### Searching over the biaxial strain in the (001) plane for a wanted density of states near the Fermi level of HfTiW2O8 (P2/m)

The density of states near the Fermi level of HfTiW2O8 (P2/m) depends on the biaxial strain in the (001) plane. We look for the biaxial strain in the (001) plane that gives 0.52 states/eV per atom, within 0.01 states/eV per atom. For this we run r2SCAN calculations in GPAW 26.7.0. The runs are limited to -2.4, -1.2, 0, +1.2 and +2.4 %.

At -1.2 %, the first run gives 0.49 states/eV per atom. The value falls short of the target. A second run is needed to see the trend. At 0 % we get 0.52 states/eV per atom. This value is close enough to the target. No further runs are needed.